The aim is to find, among 14 crystals of space group I-4, a crystal whose minimum direct gap is 2.41 eV to within 0.20 eV. The minimum direct gap was computed with PBE0@PBE in GPAW, one candidate at a time. The crystal structures used here had been relaxed beforehand with r2SCAN.

The table below lists the mean atomic mass of each candidate, which is already known.

| candidate | mean atomic mass (u) |
|---|---|
| ZnAg2SnS4 | 66 |
| InPS4 | 46 |
| Na2HgI4 | 108 |
| Ga2HgTe4 | 121 |
| BAsO4 | 25 |
| Ga2HgSe4 | 94 |
| Ga2HgS4 | 67 |
| BaCaZrHfO6 | 54 |
| BaCaW2O8 | 56 |
| Hf2SiGeO8 | 49 |
| AlPS4 | 31 |
| YAlGa2N4 | 39 |
| NaLaHfSnO6 | 56 |
| YGa2InN4 | 50 |

Earlier results for crystals of space group I-4 show that those with a higher mean atomic mass mostly have a smaller minimum direct gap. We use this to guide the choice of candidates.

Starting with YAlGa2N4, we obtain a minimum direct gap of 4.37 eV.

This is above the target, so we turned to ZnAg2SnS4, whose mean atomic mass of 66 u is higher. Its result is 2.32 eV.

ZnAg2SnS4 meets the target with 2.32 eV, after two runs.